**AlP (zinc blende): setting the strain normal to the plane by biaxial strain in the (110) plane**

Using SevenNet with SevenNet-0, we look for the biaxial strain in the (110) plane at which the strain normal to the plane of AlP (zinc blende) comes to −0.9 %, to within 0.1 %. Runs are possible only at -1, -0.5, +0.5 and +1 %.

A first calculation at +0.5 % returns −0.5 %.

It is known that a crystal that is stretched in a plane usually gets thinner across it. With the current value too high, that points to +1 %, and the run there gives −0.9 %. This falls within the tolerance, so the search for −0.9 % ends with two runs.